The aim was to find the biaxial strain in the (0001) plane at which the strain normal to the plane of Si7Sn (P3m1) reached 0.422 %, within 0.080 %. Each run was a PET-MAD-S 1.6 calculation in UPET 0.3.1. The calculations could be set up only at the following settings: -2, -1, +1 and +2 %.

The search began at +2 %, which gave -0.723 %. The value so far was too low. Since a crystal that is stretched in a plane usually gets thinner across it, the next run used -1 %, which gave 0.391 %. Since this lay within the tolerance, the search was complete.